This section finds the biaxial strain in the (0001) plane that gives MgZnPI (P3m1) a maximum zone-centre phonon frequency without LO shift of 383 cm⁻¹. The tolerance is 2 cm⁻¹. PET-OMat-S calculations in UPET 0.3.1 are used. The choice of setting is limited to -0.8, 0, +0.8 and +1.6 %.

We start at 0 %. The result is 370 cm⁻¹.

The result falls short of the target. With one point the direction is unknown, so we try +0.8 %, which gives 358 cm⁻¹.

From a straight line through the last two points, the target lies at about −0.87 %. The run at −0.8 % gives 382 cm⁻¹.

This lies within the tolerance. The search stops here, after three runs.